**Searching crystals that contain indium for a given formation energy**

One of 10 crystals that contain indium is to be found whose formation energy is -0.33 eV/atom, to within 0.03 eV/atom. PBEsol calculations in Quantum ESPRESSO treat one candidate at a time. For all candidates, the mean atomic mass is already available:

| candidate | mean atomic mass (u) |
|---|---|
| RbInCu2O4 (Amm2) | 48.9 |
| Ga6In6SbAs2P9 (Pm) | 69.1 |
| In2AuSn2 (Fmm2) | 132.8 |
| Sc6AlGa2InN10 (Amm2) | 34.6 |
| Ga3In5Sb5P3 (Pm) | 92.8 |
| Al3GaIn4P8 (P3m1) | 53.6 |
| Al3Ga2In2P7 (I-4m2) | 47.6 |
| In3Ag5Sn4 (Pmm2) | 113.2 |
| Al2Ga2InN5 (Cm) | 37.8 |
| In5As3P2 (Imm2) | 86.1 |

Since earlier results for crystals that contain indium mostly pair a higher mean atomic mass with a higher formation energy, the search is guided by the mean atomic mass. The search starts with Al2Ga2InN5, which gives -0.81 eV/atom. The value falls short of the target, so the choice moves to a higher mean atomic mass. Ga6In6SbAs2P9 (69.1 u) gives -0.24 eV/atom. A straight line through the last two results puts the target at a mean atomic mass of about 64.2 u. Of those left, Al3GaIn4P8 (53.6 u) is nearest and gives -0.35 eV/atom. That is the crystal we were looking for, found after three runs.